This search runs through 15 crystals that contain germanium, one MACE-MPA-0 calculation in MACE 0.3.16 at a time, until a density of 5.0 g/cm³, within 0.2 g/cm³, turns up. The mean atomic mass of every candidate is already known, as the table below lists.

| candidate | mean atomic mass (u) |
|---|---|
| CoPtGe2 (Pmn2_1) | 100 |
| TiCo6SiGe5 (P6mm) | 61 |
| Sc2GeTe2Se2 (Pmm2) | 82 |
| CoCuSiGe (Pm) | 56 |
| Ge3SnO8 (Cmmm) | 39 |
| VSiGe (F222) | 51 |
| Mg10GeBi (C2) | 44 |
| HfTiGe2O8 (I-4m2) | 42 |
| LuPdGe (P6_3mc) | 118 |
| WSiGe (Fdd2) | 95 |
| MoGe2 (Pnma) | 80 |
| Ta3GeO8 (I-42m) | 62 |
| GeCO4 (P4/nbm) | 25 |
| Hf2TiGeO8 (P2) | 50 |
| GeSn2C2 (R3m) | 67 |

For crystals that contain germanium, earlier results link the two properties: where the mean atomic mass is higher, the density is mostly higher too. That pattern steers the search.

The first candidate is WSiGe, and its density comes out at 11.1 g/cm³. That is too high, so we pick a crystal with a lower mean atomic mass: GeCO4, with 25 u. It gives 5.0 g/cm³. The result meets the target of 5.0 g/cm³, so this crystal is the answer.